Finding the pressure that gives NbSO (Cmmm) the wanted density

We seek the pressure at which NbSO (Cmmm) attains a density of 5.285 g/cm³ to within 0.020 g/cm³, determining it through PET-OMAD-S calculations in UPET 0.3.1. In practice this question can only be addressed at 0, 3, 6 and 9 GPa, since these are the only settings at which runs are possible.

A calculation at 0 GPa provides the starting value of 5.139 g/cm³. The result so far was too low, and since pressure raises the density, the next run used 6 GPa, which gave 5.316 g/cm³.

The values at 0 GPa and 6 GPa fall on either side of the target, which leads to a calculation at 3 GPa between them, with the result 5.230 g/cm³. The target of 5.285 g/cm³ falls between the results for 3 GPa and 6 GPa, two neighbouring settings, and since neither is within the tolerance, the search concluded without a match. The closest result is that of 6 GPa, at 5.316 g/cm³, while a straight line between the two points meets the target at about 4.9 GPa.